I ask at which share of Zn replaced by Mg the density of ZnSe (zinc blende) reaches 4.14 g/cm³, within 0.10 g/cm³, and answer it with PBE calculations in Quantum ESPRESSO. Only the settings 0, 25, 50, 75 and 100 % are open to calculation.

At 0 % the result is 5.09 g/cm³. I began at an extreme setting, and the value came out too high. That leaves the settings on a single side, and of these I take 25 % next. The result is 4.57 g/cm³. Drawing a straight line through the two latest results, I expect the target at roughly 46 %. The nearest setting I can use is 50 %. It gives 4.08 g/cm³. This meets the target of 4.14 g/cm³ within the tolerance, so no further run is needed.